### Finding the biaxial strain in the (010) plane that gives Zn2CdHgS4 (Cm) a chosen volume per atom

Here the biaxial strain in the (010) plane serves as the setting to be tuned. The goal is a volume per atom of 21.69 Å³ for Zn2CdHgS4 (Cm), within 0.03 Å³, as calculated with PET-OMat-S+D3(BJ) in UPET. The available runs cover the settings -3.6, -2.4, -1.2 and 0 %. No other setting can be run.

Starting at 0 %, the calculation returns 22.36 Å³.
The value obtained so far was too high. It is known that stretching a crystal usually gives it more volume. The next run therefore used -2.4 %, on the side this points to. It gave 21.90 Å³.
Drawing a straight line through the last two points places the target near -3.5 %. At -3.6 %, the nearest setting, the result is 21.70 Å³.
With this result, the target of 21.69 Å³ is met within the tolerance. The search is complete.